### Which pressure gives ReB2 (P6_3/mmc) the mean nearest-neighbour distance we want

Using LAK in VASP, we look for the pressure at which ReB2 (P6_3/mmc) reaches a mean nearest-neighbour distance of 1.9559 Å, allowing 0.0007 Å either way. Runs can only be done at the following settings: 0, 2, 4 and 8 GPa.

At 0 GPa, the first calculation gives 1.9611 Å. The value so far is too high. Since pressure usually brings the atoms closer together, the next setting to try is 2 GPa, and it gives 1.9575 Å. The step helped but did not get us there, so we push on to 8 GPa, which gives 1.9472 Å. The target lies between the results at 2 GPa and 8 GPa, so we try 4 GPa, which lies between them. It gives 1.9540 Å. This search finishes without a setting inside the tolerance. The closest result is 1.9575 Å, from 2 GPa. The target of 1.9559 Å falls between the results of the neighbouring settings 2 GPa and 4 GPa, and a straight-line estimate places it near 2.9 GPa.